To identify a crystal with a density of 9.5 g/cm³ (tolerance 0.5 g/cm³) among 15 crystals of space group Fmmm, r2SCAN calculations were run in the unnamed code for one candidate at a time.

The following table gives the mean atomic mass of each candidate, which was available beforehand.

```
candidate     mean atomic mass (u)
MnCoNiW                         89
Cd3Br2Cl2F2                     67
MgAl3B8                         16
Ti2W3                          129
NbMoSi                          72
NaAuPb                         142
Nb2W3                          147
Ta2W3                          183
TiW2                           139
Ni3CuO4                         38
Ba2Hf2S3O3                      78
TiTa2Al9                        54
Ca2LiMg2B3N6                    18
W3Mo2                          149
ZrTaSi                         100
```

Among crystals of space group Fmmm, earlier results showed that the density was mostly higher where the mean atomic mass was higher, and candidates were chosen accordingly. A first calculation for Cd3Br2Cl2F2 yielded a density of 3.9 g/cm³. The result was too low, so a crystal with a higher mean atomic mass was chosen next: Ti2W3, with a mean atomic mass of 129 u. It gave 13.4 g/cm³. The straight line through the previous two results reached the target at a mean atomic mass of about 104 u. Among those left, ZrTaSi was nearest, at 100 u, and its result was 9.6 g/cm³. With this result, the crystal that was looked for had been found.